**The biaxial strain in the (001) plane at which ScAlN2 (P4/mmm) reaches a chosen density**

The question was at which biaxial strain in the (001) plane the density of ScAlN2 (P4/mmm) comes to 4.218 g/cm³, within 0.010 g/cm³. I answered it by calculations with HSE06 in VASP. Runs are possible only at the following settings: -2.4, -1.2, 0, +1.2 and +2.4 %.

The first run, at 0 %, gave 4.155 g/cm³. It is known that stretching a crystal usually lowers its density. As the value was too low, the next run used -2.4 %, and the result was 4.287 g/cm³.

A linear estimate from the last two runs places the target at about -1.1 %. I ran the nearest available setting, -1.2 %, and obtained 4.221 g/cm³. With this result the target is met within the tolerance, after three runs.